The band gap of SiGe5N8 (Pm) is to reach 3.581 eV within 0.010 eV. The strain along [010] under uniaxial stress needed is found by calculations with HSE06@PBE in GPAW 26.7.0. The structures used had been relaxed with PBE. Only the settings 0, +0.75, +1.5 and +2.25 % are available for runs.

At 0 % the value is 3.727 eV.
+1.5 % is tried next, as the first run, made at the outermost setting, came out too high and left settings on one side only. Result: 3.586 eV.
That matches 3.581 eV within tolerance, and the search stops here, after two runs.